## Matching a target density within a set of crystals that contain copper

The question is which of 14 crystals that contain copper reaches a density of 8.84 g/cm³ within 0.30 g/cm³. Calculations with EAM in LAMMPS 22 Jul 2025 address one candidate at a time.

Candidates, with mean atomic mass as already known:

| candidate | structure | mean atomic mass (u) |
|---|---|---|
| Fe2CoCu | Cmmm | 59 |
| Ti3Cu4 | I4/mmm | 57 |
| Fe2CoCu | I4/mmm | 59 |
| CoCu | I4_1/amd | 61 |
| CoCu2Pt | P4mm | 95 |
| CuPt3 | Cu3Au type | 162 |
| CuPtMo6 | Pm-3 | 104 |
| Cu2Ag3Au3 | P-4m2 | 130 |
| AlNiCu2 | P3m1 | 53 |
| CuPd | R-3m | 85 |
| Al7Cu | R-3m | 32 |
| TiCu4Pt | F-43m | 83 |
| FeCu | P4/mmm | 60 |
| Ni2Cu3 | R-3m | 62 |

Earlier results for crystals that contain copper show that those with a higher mean atomic mass mostly have a higher density. This guides the choice of candidates.

Candidate 1, CuPt3: density 19.36 g/cm³.

Too high. Next is Ni2Cu3, with the lower mean atomic mass of 62 u, giving 8.94 g/cm³.

This crystal matches the target of 8.84 g/cm³. The search ends after two runs.